### Finding the strain along [001] under uniaxial stress that gives Lu2TaNbO8 (Immm) a chosen effective hole mass

The effective hole mass of Lu2TaNbO8 (Immm) is to be brought to 2.530 mₑ, within 0.020 mₑ, by choosing the strain along [001] under uniaxial stress. PBEsol calculations in VASP are used. Calculations are available only at -1.2, 0, +1.2 and +2.4 %.

At 0 %, the first result is 2.334 mₑ.

The value is below the target. The direction is not yet known, so a second run follows at +2.4 %. The result is 2.591 mₑ.

The target lies between the results at 0 % and +2.4 %. The next run is at +1.2 %, between the two. It gives 2.537 mₑ.

This is close enough to the target. The search took three runs in all.